### Finding the biaxial strain in the (0001) plane that gives GeSb2Te4 (R3m) a desired density

We want to find the biaxial strain in the (0001) plane at which GeSb2Te4 (R3m) has a density of 6.195 g/cm³, to within 0.010 g/cm³, using r2SCAN+rVV10 calculations in the unnamed plane-wave code. Calculations are available only at the following settings: -2, -1, 0, +1 and +2 %.

The first run, at 0 %, gives 6.223 g/cm³. The value so far is too high. Since stretching a crystal usually lowers its density, the next setting to try is +2 %, which gives 6.082 g/cm³.

With the target enclosed by the results at 0 % and +2 %, we choose +1 % between them and obtain 6.150 g/cm³. The two neighbouring settings 0 % and +1 % bracket the target of 6.195 g/cm³, and neither comes within the tolerance. The nearer result belongs to 0 % and equals 6.223 g/cm³. Drawing a straight line between the two results suggests that the target would be reached at about +0.4 %.